### Which biaxial strain in the (001) plane gives ZnSnP2 (I-42d) the wanted c-axis lattice thermal conductivity at 300 K

The task was to set the biaxial strain in the (001) plane so that ZnSnP2 (I-42d) had a c-axis lattice thermal conductivity at 300 K of 37.73 W/(m K), within 0.30 W/(m K). Calculations with PET-OMat-S+D3(BJ) in UPET 0.3.1 answered it. The available settings were -1, 0, +1 and +2 %. No others could be used.

The first run was at 0 %. It gave 40.33 W/(m K). That was too high. One run did not show which way to go, so we tried +1 %. It gave 37.79 W/(m K). That fell within the tolerance. No further run was needed.